On the strain along [0001] under uniaxial stress at which VCo2MoP4 (P-6m2) attains a set mean nearest-neighbour distance

For VCo2MoP4 (P-6m2), the strain along [0001] under uniaxial stress is varied until the mean nearest-neighbour distance equals 2.2819 Å within 0.0010 Å. All runs use MACE-MPA-0 in MACE. The available settings are limited to -1.5, 0, +1.5 and +3 %.

A first run at +3 % gives 2.2979 Å. The value so far is too high. Since stretching a crystal usually moves its atoms apart, 0 % was run next. It gave 2.2815 Å. This result lies within the tolerance, so no further runs are needed. Total: two runs. Exactly 2.2819 Å would be expected at about +0.07 %, interpolating between runs.